The question here is at which biaxial strain in the (110) plane the in-plane stress of TiPtGe (half-Heusler) reaches 3.89 GPa, within 0.80 GPa, and we answer it with PET-MAD-S 1.6 calculations in UPET. We're limited here, because the only settings available for a run are -3, -1.5, +1.5 and +3 %.

We start at −1.5 %, which gives −4.29 GPa.

The value so far is too low, and since more stretching needs more tensile stress, the next setting to try is +3 %, which gives 7.01 GPa.

The linear estimate from the last two runs is about +1.8 %. We take +1.5 %, as close as we can get, which gives 3.79 GPa.

That is close enough, and with three runs made the search is finished.